# Searching crystals that contain platinum for a given mean nearest-neighbour distance

We search 10 crystals that contain platinum for a mean nearest-neighbour distance of 2.9502 Å, within 0.0200 Å. The calculations use MACE-MPA-0 in MACE. One candidate is done at a time. For each candidate the mean atomic mass is available in advance:

| candidate | structure | mean atomic mass (u) |
|---|---|---|
| CoPtO2 | R-3m | 72 |
| PtRu5 | P-3m1 | 117 |
| Pt6SiGeSn | P-6 | 154 |
| Pt2WMo | Pmm2 | 167 |
| Fe2Ni4PdPt | Pmmm | 81 |
| V3Pt | Pm-3n | 87 |
| CoPtSiGe | Pm | 89 |
| GdPt3 | Cu3Au type | 186 |
| MnFeNi9Pt | P3m1 | 70 |
| Y2Pt2SbAs | R3m | 127 |

Earlier data on crystals that contain platinum help here. Those with a higher mean atomic mass tend to have a larger mean nearest-neighbour distance. So the mean atomic mass points to the next candidate.

V3Pt is calculated first. It gives 2.4744 Å.

Too low. Next comes a crystal with a higher mean atomic mass, Pt2WMo (167 u). Result: 2.7264 Å.

The last result is too low. So a crystal with a higher mean atomic mass is next: GdPt3, with 186 u. It gives 2.9426 Å.

The result is within the tolerance. The search ends with this crystal.